At which biaxial strain in the (001) plane does the band gap of Pb2SeS (P4/mmm) come to 0.52 eV, within a tolerance of 0.02 eV? To answer this, a series of PBE calculations was run in VASP. Calculations are available only at -2.4, -1.2, 0, +1.2 and +2.4 %, so the answer can be given only in terms of these settings.

At 0 %, the initial run produces 0.36 eV. Since the result is too low and the direction of change is not yet known, a second run is carried out at -1.2 %, which yields 0.27 eV. A linear estimate from the two latest runs gives about +2.1 % for the target, and the nearest available setting, +2.4 %, produces 0.51 eV. The result is thus within the tolerance, which concludes the search after three runs.

All of the calculations mentioned in this section are gathered in the following table, which preserves the order in which they were made.

```
strain (%)  band gap (eV)
0                    0.36
-1.2                 0.27
2.4                  0.51
```